ZnSnTeC (I2_12_12_1): setting the density by biaxial strain in the (001) plane

For ZnSnTeC (I2_12_12_1), we search for the biaxial strain in the (001) plane that gives a density of 6.13 g/cm³, with a tolerance of 0.01 g/cm³. The calculations use PET-OMat-S in UPET 0.3.1. You can pick from -2, -1, 0, +1 and +2 %, and no other settings are possible for the runs.

We start at 0 % and get 6.00 g/cm³.

The result so far is too low. Since stretching a crystal usually lowers its density, the next run uses -2 %, which gives 6.13 g/cm³.

This value is close enough to the target, and we stop after two runs.